The task is to find the share of P replaced by Sb at which InP (zinc blende) has a volume per atom of 35.59 Å³, to within 0.50 Å³. Calculations with r2SCAN, run in VASP, are used for this. Runs can be carried out at 0, 25, 50, 75 and 100 %, and at no other setting.

A first calculation at 50 % gives 30.23 Å³.

This is too low. One run does not show which direction to take, so a second run is made at 75 %, giving 32.65 Å³.

The last step went in the right direction but not far enough. The next run is at 100 %, further on, and gives 35.26 Å³.

This is within the tolerance, so the search ends.